The task is to find the biaxial strain in the (001) plane at which Al3Ga2As5 (I-4m2) has a minimum direct gap of 0.78 eV, within 0.01 eV. The calculations use PBE in VASP. The available settings are limited to -1.6, -0.8, 0, +0.8 and +1.6 %.

The search starts at 0 %. The result is 0.99 eV. This is too high. One run does not show which way to go, so a second run follows at −1.6 %. It gives 1.07 eV.

That moved away from the target. So the search turns to the other side, at +1.6 %, which gives 0.78 eV. This is within the tolerance. The search ends.